**On the strain along [001] under uniaxial stress at which Al3GaP4 (P-43m) attains a set mean nearest-neighbour distance**

For Al3GaP4 (P-43m), the strain along [001] under uniaxial stress is varied until the mean nearest-neighbour distance equals 2.3617 Å within 0.0004 Å. All runs use PBEsol in the unnamed code. No settings other than -1.5, -0.75, 0, +0.75 and +1.5 % are available for runs.

The first run is made at 0 %. Result: 2.3653 Å. The value so far is too high. Since stretching a crystal usually moves its atoms apart, -0.75 % was run next. It gave 2.3634 Å.

A straight line through the last two runs reaches the target at about -1.42 %. The nearest available setting, -1.5 %, gives 2.3616 Å. This result lies within the tolerance, so no further runs are needed. Total: three runs.